**Search over pressure for a chosen mean nearest-neighbour distance of NaZnSb (P4/nmm)**

The task is to find the pressure at which the mean nearest-neighbour distance of NaZnSb (P4/nmm) reaches 2.8741 Å, within 0.0040 Å. Calculations with optB86b-vdW in VASP answer this. Calculations are available only at 0, 1, 2 and 3 GPa.

The starting point is 0 GPa. There the value is 2.9228 Å. A result that is too high calls for a change of setting. The change is chosen because pressure usually brings the atoms closer together. 2 GPa is taken next. It yields 2.8725 Å. The result matches the target of 2.8741 Å within the tolerance. No further run is needed.